MoSeS (P-6m2): solving for the biaxial strain in the (0001) plane at a given band gap

Question: at which biaxial strain in the (0001) plane does the band gap of MoSeS (P-6m2) reach 0.65 eV, within 0.02 eV? We answer it with calculations using PBE+D3(BJ) in GPAW 26.7.0. The available settings are -0.8, 0, +0.8 and +1.6 %. There are no runs at any other setting.

Starting point: +0.8 %, which gives 0.50 eV. That is too low, and one run does not tell us which way to go. So a second run at −0.8 %: it gives 0.76 eV. On a straight line through the last two results, the target sits at about −0.12 %. At 0 %, the nearest setting, we get 0.65 eV. Inside the tolerance. The search finishes after three runs.

The table below repeats each run from the text above, in chronological order.

| strain (%) | band gap (eV) |
|---|---|
| 0.8 | 0.50 |
| −0.8 | 0.76 |
| 0 | 0.65 |